The search concerned 10 crystals of space group Pmm2. A band gap of 2.2 eV, with a tolerance of 0.1 eV, was to be found, and the candidates were calculated one at a time at the mBJ level with VASP. Prior to these calculations, the structures were relaxed with PBE. Known values of the mean atomic mass for the candidates are listed as follows.

```
candidate       mean atomic mass (u)
ZnHgTeSe                         118
Zr2HfGeO8                         47
YScIn2N4                          52
Zr3HfSe8                          90
AlGaIn2N4                         48
Sn8Te3Se3S2                      102
Hf3Si2Ge2SnO16                    46
Ba2TaBiO6                         76
Zr2HfSiO8                         43
CdHgSeS                          106
```

For crystals of space group Pmm2, it was found earlier that the band gap is mostly smaller where the mean atomic mass is higher. This trend is used in selecting candidates.

The calculations began with CdHgSeS, whose band gap came out as 1.1 eV.

A result below the target was obtained, so Zr3HfSe8 was selected, having a lower mean atomic mass of 90 u. The calculation gave 1.0 eV.

For Zr3HfSe8, the deviation from the target increased, in contradiction to the rule of thumb. Factors other than the mean atomic mass must contribute, and further candidates were considered. Since the last result was too low, a candidate with a lower mean atomic mass was taken. For YScIn2N4 (52 u), 2.2 eV was obtained.

This crystal is therefore the one that was sought, and the search is ended.